### Adjusting the pressure to reach a target lattice parameter b in SiGe7 (Cm)

The question was at which pressure the lattice parameter b of SiGe7 (Cm) comes to 3.917 Å, within 0.003 Å. I answered it by calculations with Tersoff in LAMMPS 22 Jul 2025. As it stands, we can compute results at 0, 1, 2 and 4 GPa and at no other settings.

The starting point was 0 GPa, where the result was 3.980 Å. It is known that pressure usually shortens the lattice parameters. As the value was too high, the next run used 1 GPa, and the result was 3.964 Å.

A linear estimate based on the last two runs gives about 3.9 GPa, so I took the nearest available setting, 4 GPa. It gave 3.919 Å. With this result the target is met within the tolerance, after three runs.